Which biaxial strain in the (0001) plane gives AlBPN (P-6m2) a maximum zone-centre phonon frequency without LO shift of 1020.5 cm⁻¹ within 4.0 cm⁻¹? Runs with PBE+D3(BJ) in VASP answer this. Of all settings, only -0.75, 0, +0.75 and +1.5 % can be used for runs.

First run at +0.75 % gives 994.3 cm⁻¹.

Too low, direction unknown from one run. Second run at +1.5 % gives 967.1 cm⁻¹.

By a straight line through the last two runs, the target lies at about +0.03 %. Run at 0 %, the nearest available: 1022.0 cm⁻¹.

That matches 1020.5 cm⁻¹ within tolerance, and the search stops here, after three runs.